For TiAl (P4/mmm), the Drude plasma energy should reach 4.99 eV, give or take 0.01 eV. The setting varied is the pressure, and each run uses PBE in VASP 6.6.1. Runs are available only at the following settings: 0, 1.5, 3 and 6 GPa.

A first run at 3 GPa yields 4.89 eV. Since the result lies below the target and one run says nothing about the trend, a second run is made at 1.5 GPa. It yields 4.85 eV. The last two runs, joined by a straight line, give an estimate of about 6.8 GPa. The next run therefore goes to 6 GPa, the nearest available setting, giving 4.99 eV. The result lies within the tolerance, and the search is finished.